Pressure required for a chosen lattice parameter a in Zn4Te2SeS (Amm2)

The aim is to find the pressure at which Zn4Te2SeS (Amm2) has a lattice parameter a of 4.091 Å to within 0.003 Å, using Stillinger-Weber in LAMMPS 22 Jul 2025. The settings open to us are limited to 0, 2, 4 and 6 GPa.

At 0 GPa the result is 4.114 Å. Because pressure usually shortens the lattice parameters, a result that is too high calls for a move towards 4 GPa. That run gives 4.070 Å.

Linearly, the target should lie near 2.1 GPa. The closest setting available is 2 GPa, and it gives 4.091 Å. That falls within the tolerance, which ends the search after three runs.

The runs described above are listed below in the order in which they were carried out.

```
pressure (GPa)  a (Å)
0               4.114
4               4.070
2               4.091
```